Among 12 crystals that contain niobium, which one has a band gap of 4.57 eV, within 0.20 eV? We calculate the band gap one candidate at a time with r2SCANh in VASP 6.6.1. Before any of this, the structures had been relaxed with a different method, PBE.

The table below gives the mean atomic mass, which we already have for each candidate.

| candidate | structure | mean atomic mass (u) |
|---|---|---|
| NbBiO5 | Cc | 55 |
| SrNbCrSnO6 | F-43m | 45 |
| NaNbO3 | R-3 | 33 |
| Li4NbBi2SbO12 | Imm2 | 43 |
| NbAsO5 | P4/nmm | 35 |
| NbAsO5 | Cc | 35 |
| Li2NbBiO6 | Amm2 | 41 |
| TaNb2AsP2 | Cm | 84 |
| Nb2Pd3S8 | Pbam | 59 |
| Na2TaNbO6 | R3 | 42 |
| TaNbAs2O10 | P4mm | 42 |
| SrNbCrPbO6 | F-43m | 54 |

So, going by earlier results for crystals that contain niobium, a higher mean atomic mass mostly means a smaller band gap, and that is how the candidate is chosen.

The first calculation is for Li4NbBi2SbO12, and the result is 1.65 eV. We're below the target, so we pick NbAsO5 (P4/nmm), whose mean atomic mass of 35 u is lower. That gives 4.63 eV. With that result, close to 4.57 eV, this crystal is the one the search was looking for.